# Setting the biaxial strain in the (0001) plane to hit a target density for Ga3InSe2S2 (P3m1)

The density of Ga3InSe2S2 (P3m1) should come to 4.762 g/cm³, within 0.010 g/cm³. I searched for the biaxial strain in the (0001) plane that does this, using PBE+D4 in VASP. Keep in mind that the settings are limited to -2.25, -1.5, -0.75 and 0 %.

I began with a run at 0 %. It came out at 4.734 g/cm³. The value is too low. From physics, stretching a crystal usually lowers its density. So the next run uses -0.75 %. The result is 4.787 g/cm³. Neither -0.75 % nor 0 % is within the tolerance, though 4.762 g/cm³ lies between their results. They are neighbours, so nothing is left to try. The nearer one is -0.75 %, at 4.787 g/cm³. A linear estimate gives about -0.40 %.